### Finding the share of Fe replaced by Ni that gives Fe2B (I4/mcm) a chosen volume per atom

The aim here is a volume per atom of 9.015 Å³ for Fe2B (I4/mcm), to within 0.007 Å³, by adjusting the share of Fe replaced by Ni. Each trial is a calculation with PET-OMat-S in UPET 0.3.1. It helps to keep in mind that the calculations cover just 0, 25, 50 and 75 %, and nothing beyond these settings.

The first run, at 0 %, gives 9.028 Å³. The first run already used a setting at one end of the available range, and its result came out too high. That leaves only settings on one side to try, so the next run uses 50 %. It gives 8.915 Å³.

One of the runs at 0 % and 50 % is above the target and the other below it. A run at 25 %, in between, gives 8.995 Å³. Two adjacent settings, 0 % and 25 %, produce results on opposite sides of 9.015 Å³, but both are too far from it to count. The search therefore finds no suitable setting. The closest result belongs to 0 %, at 9.028 Å³, and linear interpolation between the two puts the target near 10 %.